For La2LuYO6 (P3m1), the aim is a density of 7.263 g/cm³, within 0.009 g/cm³. The question is what biaxial strain in the (0001) plane gets there, and PBE calculations in Quantum ESPRESSO 7.5 answer it. The calculations can only be run at a fixed set of settings: -3, -2, -1 and 0 %.

A first calculation is made at 0 %. It returns 7.141 g/cm³.

The result so far is too low, and physics points the way: stretching a crystal usually lowers its density. Moving accordingly to −2 % gives 7.257 g/cm³.

With that, the target of 7.263 g/cm³ is met within the tolerance after two runs.